What share of S replaced by Se brings the volume per atom of MoS2 (P6_3/mmc) to 17.3 Å³? We accept anything within 0.1 Å³ and find it with vdW-DF-C09 calculations in SIESTA 5.4.2. The list of possible settings is short: 0, 25, 50, 75 and 100 %. Nothing outside that list can be run.

At 100 %, our first calculation comes out at 20.2 Å³. Starting at the edge of the available settings gave a value above what we want. Nothing lies past that edge, so the search can only continue inward, with 50 %. That run gives 18.6 Å³. A straight line through the last two runs reaches the target at about 9 %. The nearest setting we can use is 0 %, and it gives 17.3 Å³. That is within the tolerance, and the search stops after three runs.